Among 10 crystals of four elements, I searched for one with an effective electron mass of 0.527 mₑ, within 0.030 mₑ. The calculations used PBEsol+D3 in SIESTA, one candidate per run.

Here is the band gap of each candidate, taken from earlier calculations.

```
candidate           band gap (eV)
SrBiIO2 (Cmcm)                2.6
ZnCd3SeS3 (R3m)               1.3
Li2CdSnS4 (I-42m)             1.9
CsK3Na4Se4 (P-43m)            1.9
MgZn2CdO4 (P1)                0.8
Cs2RbKS6 (Cm)                 1.3
Ga6SbAs2P3 (Cm)               0.5
Ga6Sb2AsP3 (P1)               0.5
SiBPN4 (R3)                   4.0
CaCdC2O6 (R-3)                3.6
```

Among crystals of four elements, a larger band gap mostly goes with a larger effective electron mass. That is what earlier results show. It guided my choice here.

The search began with ZnCd3SeS3. That gives 0.122 mₑ. That is too low. So the next candidate has a larger band gap: SrBiIO2, at 2.6 eV. It gives 0.528 mₑ. This is the one. The search among the crystals stops here.